For BeS (wurtzite), I need the thickness of a film with (10-10) faces that brings the minimum direct gap to 4.72 eV, within 0.01 eV. The runs use r2SCAN in GPAW. The available settings are 8.9, 11.8, 14.8 and 17.7 Å, and nothing in between.

Starting point 14.8 Å. Result: 4.59 eV. The result is too low. With only one point I do not know which way to move, so I run 17.7 Å: 4.57 eV. Wrong direction. I go to the other side, 11.8 Å. It gives 4.62 eV. Right way, too small a step. I try 8.9 Å, which gives 4.72 eV. This result is within the tolerance, so no further runs are needed.

The table lists every run so far, in the order of execution.

```
thickness (Å)  minimum direct gap (eV)
14.8                              4.59
17.7                              4.57
11.8                              4.62
8.9                               4.72
```